Task: among 13 crystals of space group Imm2, locate one whose minimum direct gap lies within 0.1 eV of 3.7 eV. Each candidate gets its own rSCAN calculation in VASP. We take structures that were relaxed beforehand with PBEsol, not with the method of these calculations.

We already have the mean atomic mass of each candidate, listed here:

| candidate | mean atomic mass (u) |
|---|---|
| Si2GeSnO8 | 31.29 |
| Al2Ga3P5 | 41.80 |
| Al3SbAs2 | 58.76 |
| NaLaZr2O6 | 44.03 |
| AlIn2SbAs2 | 88.04 |
| GaB2N3 | 22.23 |
| Al5As2P3 | 37.77 |
| CaMgTi2O6 | 25.61 |
| CaTi2PbO6 | 43.90 |
| Al2Ga3N5 | 33.32 |
| Ga2InAs2P | 72.51 |
| ZrTiPb2O6 | 64.95 |
| TiSnPb2O6 | 67.70 |

For crystals of space group Imm2, earlier results link a higher mean atomic mass to a smaller minimum direct gap in most cases. That guides which candidate comes next.

1. We begin the search at Al5As2P3, which yields 1.8 eV.
2. We need a higher value and turn to GaB2N3, with a lower mean atomic mass of 22.23 u. It returns 3.7 eV.

This crystal fits 3.7 eV, so the search closes after two runs.